The volume per atom of crystals of space group P4/mmm that contain oxygen and the search for a given value

Using MACE-MPA-0 in MACE, I calculated the volume per atom for one candidate at a time, to find which of 17 crystals of space group P4/mmm that contain oxygen reaches 15.71 Å³ within 0.20 Å³. For all candidates the mean atomic mass was already available, as follows:

```
candidate   mean atomic mass (u)
LiInO                      45.92
Y2TiMnO6                   37.66
BaZnCd2O4                  61.44
Ce3SnO8                    55.59
CaZr2SnO6                  43.72
Ba2ZrVO6                   51.28
La2LuAlO6                  57.58
FeNiO2                     36.63
KVO2                       30.51
BaMgCd2O4                  56.31
La3Al2CoO9                 44.91
SrZr3O6                    45.73
NaRu2BiO6                  53.01
NbBrO2                     51.20
KLaCr2O6                   37.80
BaZr3O6                    50.70
SrTi2SnO6                  39.81
```

Earlier results for crystals of space group P4/mmm that contain oxygen show that those with a higher mean atomic mass mostly have a larger volume per atom. I used this to guide the choice of candidates.

Starting with BaZr3O6, I obtained a volume per atom of 14.79 Å³. That is too low, so I took a crystal with a higher mean atomic mass next: NaRu2BiO6, with a mean atomic mass of 53.01 u. It gave 12.37 Å³. This went against the rule of thumb: with NaRu2BiO6, the value moved further from the target. Evidently the mean atomic mass is not the only factor, and I continued. To bring the value up, the next crystal needed a higher mean atomic mass. I took La2LuAlO6, with 57.58 u, and the result was 13.05 Å³. As the value was too low, I moved to BaZnCd2O4, whose mean atomic mass of 61.44 u is higher. It gave 15.61 Å³. This is the crystal I was looking for, so the search ends here.